### Selecting from crystals of three elements by density

Task: among 9 crystals of three elements, identify one whose density is 13.191 g/cm³ to within 0.400 g/cm³. The density is obtained with MACE-MPA-0 calculations in MACE, one crystal at a time.

Each candidate's mean atomic mass is already available and is listed here.

```
candidate	structure	mean atomic mass (u)
FeCo3B4	Cm	34.5
ZrSi3O8	R3m	25.3
Ni4Te3Se	P-3m1	87.1
MgGa6Fe6	P6/mmm	59.8
Zr5Bi3Sb	P6_3/mcm	133.9
Rb4TiSe4	P-43m	78.4
Ta6WB7	C2/m	96.1
Sc2CS	P3m1	33.5
CoW4P	P4/mcc	137.5
```

We are guided by earlier results for crystals of three elements: where the mean atomic mass is higher, the density is mostly higher as well.

We begin with CoW4P, which gives 16.644 g/cm³.

Too high. We therefore take Ta6WB7, whose mean atomic mass is lower (96.1 u), and obtain 13.326 g/cm³.

That matches the target within the tolerance, and the search is complete after two runs.